Calculations with PBE in VASP are used to find, among 9 crystals that contain vanadium, a crystal whose formation energy equals -1.9185 eV/atom to within 0.0900 eV/atom. Only one candidate is calculated at a time. For each candidate, the mean nearest-neighbour distance has been obtained in earlier calculations. These values are collected in the table below.

| candidate | mean nearest-neighbour distance (Å) |
|---|---|
| ZrVSi (P4/nmm) | 2.6184 |
| TiTaV2Si8 (C222) | 2.5063 |
| BiVO4 (I4_1/a) | 1.8587 |
| VWN (P4/nmm) | 2.1175 |
| VGaSb4Se10 (Cm) | 2.4984 |
| NbVSe4 (Cmmm) | 2.5104 |
| Cs2VBiO4 (C2) | 2.2008 |
| Li2TaVO6 (R3) | 1.8736 |
| HfTi2VO8 (P2) | 1.9131 |

For crystals that contain vanadium, a larger mean nearest-neighbour distance has been found in earlier results to go mostly with a higher formation energy, and the selection was guided accordingly.

The first candidate is NbVSe4, for which a formation energy of -0.5975 eV/atom is obtained. With the result above the target, VWN is selected next for its smaller mean nearest-neighbour distance of 2.1175 Å. This yields -0.3433 eV/atom. The result for VWN departs from the target despite the rule of thumb. Since the mean nearest-neighbour distance is evidently not all that matters, the search is continued with the remaining candidates. A crystal with a smaller mean nearest-neighbour distance is required because the result lies above the target. BiVO4, with a mean nearest-neighbour distance of 1.8587 Å, is calculated next and gives -1.9790 eV/atom. This crystal is thus the one sought, and no further candidates were calculated. In total, three runs were made.